## Finding the thickness of a film with (11-20) faces that gives AlGaPN (P3m1) a chosen ionisation energy

The goal here is to find the thickness of a film with (11-20) faces at which AlGaPN (P3m1) has an ionisation energy of 5.588 eV, within 0.030 eV. We answer this with PBEsol, using VASP. You may choose only among 3.5, 5.2, 6.9 and 8.6 Å, since no other settings can be run.

We start at 8.6 Å. This gives 4.989 eV. The first run was made at an extreme setting, and the result was below the target. This leaves settings on one side only. We therefore try 6.9 Å next and obtain 5.266 eV.

That step was in the right direction, but short of the target. A run further on, at 5.2 Å, gives 5.383 eV. We are closer now, but not yet there. Going further in the same direction, to 3.5 Å, yields 5.592 eV. Since this is close enough to 5.588 eV, the search is complete.